## Finding the strain along [100] under uniaxial stress at which NiPdSiGe (Pmc2_1) reaches a given transverse strain

The problem is to find the strain along [100] under uniaxial stress at which the transverse strain of NiPdSiGe (Pmc2_1) reaches 0.956 %, within 0.100 %. Calculations with PET-OMat-S in UPET 0.3.1 are used to answer it. Only the settings -2.4, -1.2, +1.2 and +2.4 % may be used for runs. Intermediate values are not accessible.

The calculation at +2.4 %, our starting point, gives −0.975 %. We know from physics that a crystal that is stretched in one direction usually shrinks across it. With the present value too low, the appropriate next setting is +1.2 %, and the calculation there gives −0.498 %. From a linear estimate based on the last two runs, the target should be reached at about −2.5 %. The run at −2.4 %, the nearest possible setting, gives 0.957 %. This lies within the tolerance of the target, and the search ends here after three runs.

We now collect the runs described above in a single table, keeping the order in which they were made.

```
strain (%),transverse strain (%)
2.4,-0.975
1.2,-0.498
-2.4,0.957
```